One at a time, 12 crystals that contain chromium are calculated with r2SCAN in VASP 6.6.1 until one gives a net spin moment per atom of 0.76 μB within 0.04 μB. For each candidate, the mean nearest-neighbour distance from earlier calculations is shown below.

```
candidate           mean nearest-neighbour distance (Å)
Cr2CdS4 (spinel)                                  2.435
CrNiO4 (Cmcm)                                     1.713
CsRbKCrF6 (F-43m)                                 2.230
CrSb (NiAs type)                                  2.768
RbCr5S8 (C2/m)                                    2.446
LaCrTeO6 (P-31c)                                  1.993
Cr2FeTe4 (spinel)                                 2.652
NbCrSi3C5 (P3m1)                                  1.924
ZrCr2MoN4 (P3m1)                                  2.138
CrCoGe (P6_3/mmc)                                 2.445
ScCr2CuS4 (P4/mmm)                                2.335
CrAgS2 (R3m)                                      2.408
```

Within crystals that contain chromium, previous results link a larger mean nearest-neighbour distance mostly to a larger net spin moment per atom. The next candidate is chosen with this in mind. Starting with NbCrSi3C5 yields 0.19 μB. A larger mean nearest-neighbour distance is needed, and ScCr2CuS4 (2.335 Å) is calculated next, returning 0.00 μB. With ScCr2CuS4, the rule of thumb based on mean nearest-neighbour distance fails, and the result moves away from the target. The search continues. Next is CrSb, whose mean nearest-neighbour distance of 2.768 Å is larger. Its result is 1.55 μB. Next comes RbCr5S8, whose mean nearest-neighbour distance of 2.446 Å is closest to the linear estimate of 2.547 Å. Its result is 1.07 μB. Next is CrAgS2, whose mean nearest-neighbour distance of 2.408 Å is smaller. Its result is 0.75 μB. Since this agrees with the target of 0.76 μB, the search ends with this crystal.